The task here is to find the pressure that brings the extinction coefficient at 193 nm of ZrHf2N2 (R3m) to 1.511, with a tolerance of 0.010. The answer comes from calculations with LAK using VASP 6.6.1. The crystal structures were relaxed beforehand with r2SCAN, a different method from the one used for these values. Calculations are available only at the following settings: 0, 2.5, 5 and 10 GPa.

At 0 GPa, the first calculation gives 1.570. Since the first run already sat at one end of the range of settings and its value was too high, the remaining candidates all lie on one side of it. Of these, 5 GPa comes next, and it gives 1.438. Taking the last two runs and joining them with a straight line, we expect the target at roughly 2.2 GPa. The closest available setting, 2.5 GPa, gives 1.505. That is close enough to 1.511, and the search stops after three runs.